## Searching crystals of three elements for a chosen extinction coefficient at 589 nm

The search is for one of 11 crystals of three elements with an extinction coefficient at 589 nm of 1.353, give or take 0.070. Each candidate is calculated in turn with r2SCAN in VASP. From previous calculations, the candidates have these values of band gap:

| candidate | structure | band gap (eV) |
|---|---|---|
| CaWSe4 | I4_1/a | 0.7 |
| Li3NbO4 | I-43m | 4.5 |
| FeRuSi4 | P4/mmm | 0.0 |
| BaW2O6 | P-31m | 0.0 |
| Ta2ZnO6 | P4_2/mnm | 3.4 |
| GeSnO4 | I-4 | 3.4 |
| PrGaO3 | cubic perovskite | 0.0 |
| Ag4TeSe5 | I4/m | 0.0 |
| AlCuS2 | Pmn2_1 | 0.6 |
| LaSeO | Cmce | 0.9 |
| Mg3ZnSe4 | P-43m | 2.8 |

Previous results give us a rule of thumb for crystals of three elements. When their band gap is larger, their extinction coefficient at 589 nm is mostly lower, and this guides the choice. Ag4TeSe5 goes first, and its extinction coefficient at 589 nm comes out at 3.097. The value lies above the target. A crystal with a larger band gap should help, so Mg3ZnSe4 (2.8 eV) is next, giving 0.000. Since the value falls short, we look for a smaller band gap and choose CaWSe4, with 0.7 eV. Its result is 1.363. This crystal fits the target of 1.353, and the search ends here.